The task is to find, among 11 crystals that contain zinc, one whose Young's modulus is 37.71 GPa within 5.00 GPa. Candidates are calculated one by one with SevenNet-l3i5, using SevenNet.

The table that follows lists the mean nearest-neighbour distance of each candidate, taken from earlier calculations.

| candidate | structure | mean nearest-neighbour distance (Å) |
|---|---|---|
| Mg2ZnSnO4 | Cmmm | 2.2116 |
| ZrZnO3 | R3c | 2.0272 |
| ZnBe2CdTeSe3 | Pmm2 | 2.3912 |
| ZnO | rock salt | 2.1690 |
| Zn2Cd3Te5 | R3m | 2.7706 |
| Mg2Zn3CdO6 | R3 | 2.0109 |
| Li2Zn2GaSb | Pm | 2.6284 |
| Zr3HfZn4O12 | R3 | 2.0217 |
| Zn2Ga2O5 | P6_3/mmc | 1.9742 |
| MgZnTeSe | Pmm2 | 2.5921 |
| Zn4TeSe2S | I-42m | 2.4409 |

Previous results for crystals that contain zinc indicate that a larger mean nearest-neighbour distance mostly comes with a lower Young's modulus. Candidates are chosen with this in mind.

1. The search starts with Zr3HfZn4O12. Its Young's modulus is 161.85 GPa.
2. Being too high, the value points to a larger mean nearest-neighbour distance. Accordingly, Zn2Cd3Te5 (2.7706 Å) is calculated next, giving 37.99 GPa.

This crystal is the one sought, and the search ends after two runs.